Among 11 crystals of space group R3m, we look for one whose elastic constant C44 equals 72 GPa, within 4 GPa, calculating one candidate after another with PET-OMAD-S in UPET. Earlier calculations provide the following values of the volume per atom for the candidates.

```
candidate    volume per atom (Å³)
ZnSiSb2                      27.3
ScNbCS                       13.9
YSc2InN4                     12.3
MgZn4S5                      19.9
Zr2Ti2CN3                    10.7
K4ZnAsP                      34.3
Al2GaIn2As5                  25.0
AgPtRh3                      14.4
Mg2TeS                       27.5
In2AsP                       26.8
Ga2In5SbAs6                  27.5
```

The choice follows a trend in earlier results for crystals of space group R3m: where the volume per atom is larger, the elastic constant C44 is mostly lower.

For the first candidate, In2AsP, the calculation yields an elastic constant C44 of 24 GPa. Too low, so we turn to MgZn4S5, whose volume per atom of 19.9 Å³ is smaller. It gives 23 GPa. The result for MgZn4S5 increases the distance to the target, against expectation from its volume per atom. The search proceeds with other candidates. To bring the result up toward the target, we choose a smaller volume per atom: ScNbCS with 13.9 Å³, giving 111 GPa. From a straight line through the two latest points, the target lies at a volume per atom of about 16.6 Å³. Among the rest, AgPtRh3 with 14.4 Å³ is closest. It returns 74 GPa. With this result, the crystal matches the target, and the search finishes.